**Value of thickness of a film with (010) faces giving a required minimum direct gap for SrTaNO2 (Pmc2_1)**

Runs with PBE in CP2K determine at which thickness of a film with (010) faces the minimum direct gap of SrTaNO2 (Pmc2_1) comes to 1.64 eV, within 0.07 eV. Before these calculations, each structure was relaxed with PBEsol. The available settings are limited to 5.7, 11.5, 17.2 and 23 Å.

The search starts at 5.7 Å, with a result of 3.15 eV.

Run one, at the limit of the range, gave too high a value, which leaves the settings on one side. Of these, 17.2 Å is next and yields 1.60 eV. The result is within the tolerance, and the search stops.